Adjustment of the density of PdPt3Si4 (Pm) by variation of biaxial strain in the (010) plane

At which biaxial strain in the (010) plane does PdPt3Si4 (Pm) attain a density of 10.655 g/cm³, within 0.009 g/cm³? The question was addressed by a series of PBE calculations in SIESTA. Of all conceivable settings, runs are possible only at 0, +0.75, +1.5 and +2.25 %.

Starting at 0 % gave 10.825 g/cm³. It is known that stretching a crystal usually lowers its density. Because the current value is too high, +0.75 % was chosen next, and it yielded 10.765 g/cm³. Joining the last two results by a straight line puts the target at roughly +2.13 %. At +2.25 %, the nearest available setting, the result was 10.652 g/cm³. The target of 10.655 g/cm³ is thereby met within the tolerance, and the search was stopped.